Among 13 crystals that contain barium, one with a band gap of 2.79 eV within 0.07 eV is sought. PBEsol+U calculations in Quantum ESPRESSO, one candidate at a time. Prior structure relaxation: PBEsol. Candidates and their known mean atomic mass:

| candidate | structure | mean atomic mass (u) |
|---|---|---|
| Ba2HfTiO6 | Fm-3m | 59.70 |
| Ba2ZrTiO6 | Pmm2 | 50.97 |
| Ba2ZrTiO6 | P4/mmm | 50.97 |
| BaSrTi2O6 | I4mm | 41.67 |
| BaSrTi2O6 | R3m | 41.67 |
| Ba2NiWO6 | Fm-3m | 61.32 |
| Ba3ZrTi2O9 | P-3m1 | 49.53 |
| BaZr2PbO6 | Pmm2 | 62.30 |
| BaSn2PbO6 | Pmm2 | 67.79 |
| BaSrHf2O6 | Fm-3m | 67.79 |
| Ba2VGaO6 | Fm-3m | 49.13 |
| Ba2CuBrO2 | R-3m | 75.02 |
| BaSrVGaO6 | F-43m | 44.16 |

Previous results for crystals that contain barium mostly pair a higher mean atomic mass with a larger band gap, and candidates are chosen accordingly.

First candidate: BaSrTi2O6 (I4mm), 1.99 eV. Below the target, so a higher mean atomic mass is tried next. Ba2ZrTiO6 (Pmm2), at 50.97 u, gives 2.53 eV. Since the result falls short, the next pick has a higher mean atomic mass: Ba2HfTiO6 at 59.70 u, yielding 2.66 eV. Since the target is undershot, the next candidate is BaZr2PbO6, whose mean atomic mass is higher at 62.30 u, and it returns 3.34 eV. Linear estimate: mean atomic mass of about 60.20 u. Closest remaining candidate Ba2NiWO6 (61.32 u) gives 2.82 eV. This crystal is the one looked for, and the search ends here.